At what biaxial strain in the (100) plane does the density of Al2GaBN4 (I-42m) reach 4.188 g/cm³ within 0.005 g/cm³? Runs with PBEsol in Quantum ESPRESSO settle this. Calculations are available only at -0.8, 0, +0.8 and +1.6 %, so the answer must be chosen from these settings.

A first calculation at -0.8 % yields 4.261 g/cm³.

The value so far is too high. Since stretching a crystal usually lowers its density, the next run uses +0.8 %, which gives 4.190 g/cm³.

The result is within the tolerance, which ends the search after two runs.